The density of states near the Fermi level was to come to 0.64 states/eV per atom, within 0.03 states/eV per atom, for one of 12 crystals of three elements. The candidates were calculated singly with rev-vdW-DF2 in VASP. The crystal structures had been relaxed with rVV10 beforehand. Each candidate's mean atomic mass, known beforehand, is given in the table below.

| candidate | structure | mean atomic mass (u) |
|---|---|---|
| Ti2MoSe6 | C2/m | 73.95 |
| MoSn2Se6 | C2/m | 89.69 |
| MoPBr | P-6m2 | 68.94 |
| MoBrN | P-6m2 | 63.29 |
| Ga2GeTe4 | R3m | 103.21 |
| Zr2MoSe6 | C2/m | 83.58 |
| BSbN2 | P-6m2 | 40.15 |
| Sn3Te5Se | R3 | 119.23 |
| PtSnSe4 | P-3m1 | 104.95 |
| Sc2GeTe4 | R3m | 96.13 |
| TiMoTe4 | P-6m2 | 109.04 |
| Ti3Te5Se | R3 | 95.62 |

Earlier results for crystals of three elements showed that those with a higher mean atomic mass mostly had a lower density of states near the Fermi level. This guided the choice of candidates.

1. The calculation for MoSn2Se6, taken first, gave 0.56 states/eV per atom.
2. Being too low, the result pointed to a lower mean atomic mass. Zr2MoSe6 (83.58 u) was calculated next and gave 0.54 states/eV per atom.
3. With Zr2MoSe6, the result moved away from the target despite its mean atomic mass. The rule of thumb did not hold here, and the search went on. Since the value fell short of the target, MoPBr, with its lower mean atomic mass of 68.94 u, was taken next, giving 1.09 states/eV per atom.
4. A straight line through the last two results put the target at a mean atomic mass of about 80.92 u. Of the candidates left, Ti2MoSe6 came nearest, at 73.95 u, and gave 0.65 states/eV per atom.

This one fell within the tolerance and was taken as the result of the search for 0.64 states/eV per atom.